**Screening of films that contain tin for a given ionisation energy**

Among 11 films that contain tin, we searched for one with an ionisation energy of 6.3 eV to within 0.1 eV. Each candidate was calculated in turn with revTPSS as implemented in VASP 6.6.1. All structures were first relaxed with r2SCAN, a method other than the one used here. The table below lists the band gap of each candidate, taken from earlier calculations.

| candidate | crystal structure | film | band gap (eV) |
|---|---|---|---|
| SnPb2Te2Se(100) | Imm2 | 8.9 Å | 0.594 |
| Sn3Te2Se(11-20) | P-3m1 | 4.4 Å | 1.082 |
| Mg3SnPb2Se6(010) | C2/m | 18.5 Å | 0.495 |
| Sn3TeSe2(11-20) | P-3m1 | 8.7 Å | 0.783 |
| Cs2SnCl6(111) | Fm-3m | 6.2 Å | 3.291 |
| GeSnO4(100) | P-42_1m | 9.2 Å | 1.879 |
| Si3Ge2Sn(11-20) | P3m1 | 8.1 Å, H-capped | 1.188 |
| TiSnS4(110) | Imma | 10.0 Å | 0.974 |
| HfSnO4(110) | I4_1md | 9.7 Å | 2.578 |
| SnPb2Se3(11-20) | P-3m1 | 8.6 Å | 0.894 |
| SnO2(001) | P4_2/mnm | 6.4 Å | 1.009 |

The search is guided by a trend seen in earlier results for films that contain tin. In these, a larger band gap is mostly accompanied by a higher ionisation energy.

SnO2(001) was calculated first and gave an ionisation energy of 6.8 eV. The value was too high. The next candidate, SnPb2Te2Se(100), has a smaller band gap of 0.594 eV, and it gave 4.4 eV. A straight line through the last two results puts the target at a band gap of about 0.923 eV. Of the remaining candidates, SnPb2Se3(11-20) comes nearest, at 0.894 eV, and it gave 4.4 eV. With the result below the target, we turned to TiSnS4(110), whose band gap of 0.974 eV is larger. It yielded 6.3 eV. It is therefore the crystal that was looked for. The search required four runs.